Among 9 crystals that contain germanium, we look for one whose mean nearest-neighbour distance equals 1.60 Å, within 0.04 Å, calculating one candidate after another with rev-vdW-DF2 in CP2K 2026.2. The following table gives the mean atomic mass of the candidates, known before the search.

| candidate | mean atomic mass (u) |
|---|---|
| Si3Ge7 (R3m) | 59 |
| ZrHfSiGe (Pm) | 93 |
| NbGe (zinc blende) | 83 |
| Ge3SnC4 (P3m1) | 48 |
| Ge5Te4Se (I4/mmm) | 95 |
| Si3Ge5Sn2 (I-4m2) | 68 |
| ZrGeTe (P4/nmm) | 97 |
| Ta2SiGe (Pmmm) | 116 |
| LiGeBO4 (I-4) | 22 |

For crystals that contain germanium, earlier results indicate that the mean atomic mass and the mean nearest-neighbour distance mostly rise together. The search therefore picks candidates by their mean atomic mass. The search begins with Si3Ge5Sn2. Its mean nearest-neighbour distance comes out at 2.50 Å. This is too high, so the next candidate has a lower mean atomic mass: LiGeBO4, at 22 u. It gives 1.60 Å. This meets the target of 1.60 Å, and the search stops after two runs.